The maximum zone-centre phonon frequency without LO shift of crystals of two elements: a screening study

The task is to find, among 8 crystals of two elements, a crystal with a maximum zone-centre phonon frequency without LO shift of 397.27 cm⁻¹, within 5.00 cm⁻¹. Candidates are calculated one at a time with LDA in SIESTA 5.4.2.

Values of bulk modulus for all candidates are available from previous calculations:

```
candidate             bulk modulus (GPa)
Zn2Si (antifluorite)               94.23
SiC (P6_3mc)                      226.64
NbP (I4_1md)                      211.06
NiCu7 (C2/m)                      207.79
GaP (wurtzite)                     86.85
Bi2S3 (R-3m)                       48.12
LiCl (rock salt)                   42.64
Mg2Ni (antifluorite)               58.38
```

Among crystals of two elements, those with a higher bulk modulus have mostly had a higher maximum zone-centre phonon frequency without LO shift in earlier results, and the search uses this as a guide.

The search starts with Zn2Si, which gives 268.57 cm⁻¹.

Since the value falls short of the target, a crystal with a higher bulk modulus is chosen next. This is NiCu7, at 207.79 GPa, which gives 297.26 cm⁻¹.

Too low. Moving to a higher bulk modulus, the next candidate is SiC (226.64 GPa), with a result of 930.67 cm⁻¹.

Linear estimation from the last two results places the target near a bulk modulus of 210.77 GPa. The closest remaining candidate is NbP, at 211.06 GPa, which gives 399.35 cm⁻¹.

This matches the target within the tolerance, so this crystal is the one sought.